### A screen of crystals that contain silicon by estimated Vickers hardness

Here the question is which of 11 crystals that contain silicon gives an estimated Vickers hardness of 8.7 GPa. A deviation of 0.1 GPa is allowed. The estimated Vickers hardness is calculated candidate by candidate, using PET-MAD-S 1.6 in UPET 0.3.1.

We start from known values. Earlier calculations give the bulk modulus of all candidates, listed here.

| candidate | bulk modulus (GPa) |
|---|---|
| SiSn (wurtzite) | 58.9 |
| Si21GeSn2 (Cmm2) | 75.5 |
| Si7GeSn4 (Cm) | 64.6 |
| Si22SnC (Amm2) | 89.0 |
| Si12GeSn (R3m) | 80.8 |
| Si3Ge2Sn3 (Cm) | 57.4 |
| SiGe6Sn5 (P31m) | 53.7 |
| SiGe4Sn (P3m1) | 61.0 |
| Si3Ge3Sn2C2 (R3m) | 86.0 |
| Si4GeSn (C222_1) | 74.7 |
| Si7Ge3 (R3m) | 82.2 |

Earlier results for crystals that contain silicon show a trend. Those with a higher bulk modulus mostly have a higher estimated Vickers hardness. This guides the choice.

1. First comes Si3Ge3Sn2C2. Its result is 6.7 GPa.
2. Too low. The next candidate needs a higher bulk modulus. That is Si22SnC, at 89.0 GPa. Its result is 8.7 GPa.

This is the crystal we were looking for.